At which pressure does the basal-plane product of resistivity and mean free path of HfB2 (P6/mmm) reach 20.25 ×10⁻¹⁶ Ω m², to within 0.04 ×10⁻¹⁶ Ω m²? Calculations with PBEsol in VASP are used to find out. Runs are possible at 0, 4, 8, 12 and 16 GPa and at no other settings.

The first run, at 0 GPa, gives 20.85 ×10⁻¹⁶ Ω m².

With the first setting already at the limit of the range and its result too high, every remaining candidate lies on one side. Next in line is 4 GPa, with a result of 20.62 ×10⁻¹⁶ Ω m².

A straight line through the last two runs reaches the target at about 10.4 GPa. The nearest available setting is 12 GPa, which gives 20.22 ×10⁻¹⁶ Ω m².

The value lies inside the tolerance, so the search finishes with three runs.